There are 10 crystals of space group Cmmm to choose from. The target is a maximum zone-centre phonon frequency without LO shift of 696 cm⁻¹, with a tolerance of 9 cm⁻¹. The candidates are calculated one after another with CHGNet 0.3.0 in the chgnet package.

The next table shows one value per candidate. It is the volume per atom, taken from earlier calculations.

```json
[
  {"candidate": "HfTi2NbO8", "volume per atom (Å³)": 11.624},
  {"candidate": "HfTi2VO8", "volume per atom (Å³)": 11.093},
  {"candidate": "GeSnO4", "volume per atom (Å³)": 11.167},
  {"candidate": "SrZn2O3", "volume per atom (Å³)": 14.407},
  {"candidate": "HfTi2TaO8", "volume per atom (Å³)": 11.608},
  {"candidate": "SrCd2O3", "volume per atom (Å³)": 16.824},
  {"candidate": "VIrO4", "volume per atom (Å³)": 10.668},
  {"candidate": "BaNi3O4", "volume per atom (Å³)": 15.135},
  {"candidate": "TiSiO4", "volume per atom (Å³)": 9.281},
  {"candidate": "HfTi2MoO8", "volume per atom (Å³)": 11.564}
]
```

We use a trend to guide the search. For crystals of space group Cmmm, earlier results link a larger volume per atom to a lower maximum zone-centre phonon frequency without LO shift in most cases. The first candidate is SrCd2O3. Its maximum zone-centre phonon frequency without LO shift comes out as 559 cm⁻¹. This is too low. The next choice is SrZn2O3, which has a smaller volume per atom of 14.407 Å³. Its result is 554 cm⁻¹. For SrZn2O3, the value went further from the target. This does not fit the rule of thumb. The volume per atom alone does not decide the result. I continued the search. Since the value is too low, the search moves to a smaller volume per atom. The next candidate is GeSnO4, with 11.167 Å³. It gives 734 cm⁻¹. From the last two results, a straight line points to a volume per atom near 11.851 Å³. Among those left, HfTi2NbO8 has the closest value, 11.624 Å³. The calculation gives 644 cm⁻¹. The last two results define a straight line. On this line, the target lies at a volume per atom of about 11.360 Å³. The next candidate is HfTi2MoO8, with 11.564 Å³. It gives 702 cm⁻¹. This crystal meets the target. No further candidates need to be checked.